The question here is at which share of Ba replaced by Sr the volume per atom of Ba3ZrTi2O9 (P-3m1) reaches 13.034 Å³, within 0.030 Å³. We answer it with rigid-ion Morse calculations in LAMMPS. The list of possible settings is short: 0, 33.3, 66.7 and 100 %. Nothing outside that list can be run.

We begin at 0 %, which gives 13.417 Å³. Since the first run sat at one end of the range and its value was already too high, there is only one direction left to go. So we move to 33.3 %, which gives 13.200 Å³. The linear estimate from the last two runs is about 59 %. We take 66.7 %, the nearest setting we have, which gives 13.017 Å³. This is close enough to 13.034 Å³, and we can stop after three runs.